Among 8 crystals of space group R3m, the aim is to find a crystal with a Fermi velocity of 4.8 ×10⁵ m/s, within 0.1 ×10⁵ m/s. Each candidate is calculated in turn, using PW91 in SIESTA 5.4.2. The structures used here were relaxed beforehand with r2SCAN, a separate method from the one used for the properties. Already known for every candidate, the mean atomic mass is given in the following table.

\begin{tabular}{lr}
\hline
candidate & mean atomic mass (u) \\
\hline
TiMoCN & 42 \\
HfWSiC & 101 \\
TiWSiC & 68 \\
HfMoCN & 75 \\
NaMoSO & 42 \\
NbWSiC & 79 \\
ZrMoCN & 53 \\
TaWSiC & 101 \\
\hline
\end{tabular}

Earlier results for crystals of space group R3m indicate that a higher mean atomic mass mostly goes with a lower Fermi velocity, and the workflow uses this to choose among the candidates.

For TiWSiC, the first crystal calculated, the Fermi velocity is 3.8 ×10⁵ m/s.

The result falls short of the target, so the search moves to TiMoCN, whose mean atomic mass of 42 u is lower. It gives 5.2 ×10⁵ m/s.

Drawing a straight line through the two most recent results places the target near a mean atomic mass of 49 u. The nearest remaining crystal is ZrMoCN, at 53 u, which yields 4.8 ×10⁵ m/s.

This crystal is therefore the one the search was looking for, and the search ends after three runs.